Goal: a volume per atom of 14.7 Å³, within 1.0 Å³, among 16 crystals of space group P6_3/mmc. Candidates are run singly with LDA in VASP 6.6.1.

Mean atomic mass is already known for each candidate:

| candidate | mean atomic mass (u) |
|---|---|
| Ca | 40.08 |
| Be3N2 | 11.01 |
| NaF | 20.99 |
| Pt | 195.08 |
| Sr2MgAl3 | 46.75 |
| KF | 29.05 |
| AsTe | 101.26 |
| BaH2 | 46.45 |
| GaSn3 | 106.46 |
| In | 114.82 |
| PbTe | 167.40 |
| LiF | 12.97 |
| MoSe2 | 84.63 |
| Ti3C2 | 33.52 |
| TaS2 | 81.69 |
| BaSn3 | 123.37 |

For crystals of space group P6_3/mmc, earlier results link a higher mean atomic mass to a larger volume per atom in most cases. This trend guides which candidate comes next.

Candidate one, MoSe2, yields 19.4 Å³.

Sr2MgAl3 follows, chosen for its lower mean atomic mass of 46.75 u. Result: 23.6 Å³.

For Sr2MgAl3, the result departs from the target despite its mean atomic mass. The search goes on. To bring the value down, Be3N2 (mean atomic mass 11.01 u, so lower) is tried: 6.6 Å³.

From a straight line through the last two points, the target lies at a mean atomic mass of roughly 28.04 u. KF, with 29.05 u, comes closest and gives 21.1 Å³.

The last two results, joined by a straight line, point to a mean atomic mass of about 21.09 u. Next is NaF (20.99 u): 13.8 Å³.

The target is met within the tolerance, and this crystal ends the search.